At which pressure does the volume per atom of GaAlN2 (Pmn2_1) reach 11.435 Å³, within 0.020 Å³? Calculations with PBE in GPAW answer this. The possible settings are 0, 2, 4 and 6 GPa, and no others.

First result: 11.089 Å³, at 6 GPa.
The value so far is too low. Since pressure lowers the volume per atom, the next setting is 2 GPa, which gives 11.307 Å³.
A straight line through the last two runs reaches the target near −0.3 GPa. The nearest available setting, 0 GPa, gives 11.424 Å³.
The target, 11.435 Å³, is met within tolerance, and the search ends.